### Which of the crystals of space group P-62m that contain germanium has the wanted elastic constant C12

Here, 16 crystals of space group P-62m that contain germanium are candidates, and the task is to find one whose elastic constant C12 is 126.97 GPa, within 5.00 GPa. Elastic constant C12 is calculated for each in turn with PBEsol in the unnamed code.

From earlier calculations, the formation energy is known for every candidate:

| candidate | formation energy (eV/atom) |
|---|---|
| GaFe6Ge2 | −0.084 |
| TiNiGe | −0.720 |
| TiTaGe | −0.537 |
| ScNiGe | −0.839 |
| Zr6GeBi2 | −0.570 |
| TiRuGe | −0.667 |
| ZrTiGe | −0.826 |
| TiVGe | −0.404 |
| Fe6Ge2B | −0.234 |
| Ti3Ta3SiGe2 | −0.586 |
| Ti3Nb3SiGe2 | −0.666 |
| TiWGe | −0.313 |
| Fe6Ge2C | −0.083 |
| Zr3Ti3SiGe2 | −0.853 |
| W6Si2Ge | 0.038 |
| TiNbGe | −0.625 |

The choice is guided by earlier results for crystals of space group P-62m that contain germanium: those with a higher formation energy mostly have a higher elastic constant C12.

GaFe6Ge2 is the first candidate. Its elastic constant C12 is 148.76 GPa.

Fe6Ge2B follows, as its formation energy of −0.234 eV/atom is lower and the last result was too high. The result is 169.24 GPa.

Against the rule of thumb, Fe6Ge2B lies further from the target, which shows that formation energy alone does not decide. The search continues. TiTaGe follows, as its formation energy of −0.537 eV/atom is lower and the last result was too high. The result is 119.28 GPa.

TiVGe follows, as its formation energy of −0.404 eV/atom is higher and the last result was too low. The result is 130.36 GPa.

Here the result falls within the tolerance, identifying this crystal as the one looked for.